The task is to find which of 14 crystals that contain bismuth has a Debye temperature of 204.21 K, within 10.00 K. The Debye temperature is calculated with MACE-MPA-0 in MACE 0.3.16, one candidate at a time. The mean atomic mass is already known for all candidates. It is listed in the following table.

| candidate | structure | mean atomic mass (u) |
|---|---|---|
| CuAuSnBi | P3m1 | 147.1 |
| NiBi2 | P31m | 158.9 |
| NaHf2BiO6 | R3 | 68.5 |
| NaZr2BiO6 | R3 | 51.0 |
| Co3Bi2Te2 | C2/m | 121.4 |
| LaIn2BiO6 | P-3m1 | 67.4 |
| LaRu2BiO6 | R3 | 64.6 |
| ZnInNiBi | P3m1 | 112.0 |
| Sc2AlBiO6 | R32 | 42.2 |
| InAu2BiO4 | P-3m1 | 97.7 |
| ZrWBi2O8 | C2 | 68.4 |
| AlRuBi2O6 | R-3 | 64.2 |
| AlGa3Bi3As | Pmm2 | 117.3 |
| InBi | zinc blende | 161.9 |

Within crystals that contain bismuth, earlier results show a higher mean atomic mass mostly paired with a lower Debye temperature, and this is what guides the choice here.

The first candidate is NaHf2BiO6, whose Debye temperature comes out as 397.88 K. The result lies above the target. We therefore turn to a crystal with a higher mean atomic mass, namely CuAuSnBi (147.1 u), and obtain 152.04 K. By a linear estimate the target should lie at a mean atomic mass of about 130.4 u. No remaining candidate is closer than Co3Bi2Te2, at 121.4 u, and its result is 151.76 K. Contrary to the rule of thumb, Co3Bi2Te2 lies further from the target. Evidently the mean atomic mass is not the whole story, and we continue. Since the value is too low, the next candidate is InAu2BiO4, with a lower mean atomic mass of 97.7 u. Its result is 213.55 K. Its result lies within the tolerance of the target, so this is the crystal sought, found after four runs.